At which pressure does the density of Si3SnC4 (P-43m) reach 4.498 g/cm³, within 0.020 g/cm³? Calculations with GFN1-xTB in tblite answer this. Calculations are available only at the following settings: 0, 4, 8 and 12 GPa.

At 8 GPa, the result is 4.628 g/cm³.
So far the result is too high. It is known that pressure raises the density. The search therefore continues with 4 GPa and obtains 4.544 g/cm³.
A straight line through the last two runs reaches the target at about 1.8 GPa. The nearest available setting is 0 GPa, which gives 4.454 g/cm³.
No setting meets the tolerance. The target of 4.498 g/cm³ lies between the results for the neighbouring settings 0 GPa and 4 GPa, but neither is close enough. The nearer one is 0 GPa, with 4.454 g/cm³. A straight line between the two results reaches the target at about 2.0 GPa.